### A crystal with a set shear modulus among crystals that contain chromium

Search over 11 crystals that contain chromium. Target shear modulus: 98 GPa within 6 GPa. Each candidate is a separate PET-OMat-S calculation in UPET.

Known volumes per atom from earlier calculations, listed by candidate:

| candidate | volume per atom (Å³) |
|---|---|
| VCr2N3 (P-3m1) | 8.75 |
| CrCu5 (Cmmm) | 12.29 |
| TiCrN2 (P4/mmm) | 9.24 |
| MnCrNi2As2 (Pmm2) | 13.31 |
| CrMoB8 (C2/m) | 8.02 |
| Nb3CrC2 (Cm) | 13.26 |
| HfCrAlC (P6_3mc) | 13.89 |
| TiCr2Ga5 (I4/mmm) | 15.15 |
| CrWMo2N4 (P-3m1) | 9.75 |
| La2CrAlO6 (R-3) | 11.68 |
| Nb3Cr3Ga2 (R32) | 14.87 |

Earlier results for crystals that contain chromium show a trend. Those with a larger volume per atom mostly have a lower shear modulus. This guides the choice of the next candidate.

Candidate 1 is CrCu5. The calculated shear modulus is 49 GPa.

The value is too low, so the search moves to a smaller volume per atom. CrWMo2N4 has 9.75 Å³, and its result is 194 GPa.

The two latest results on a straight line point to a volume per atom near 11.43 Å³. Of the remaining crystals, La2CrAlO6 is closest, with 11.68 Å³. It gives 98 GPa.

This crystal fits. The search is complete after three runs.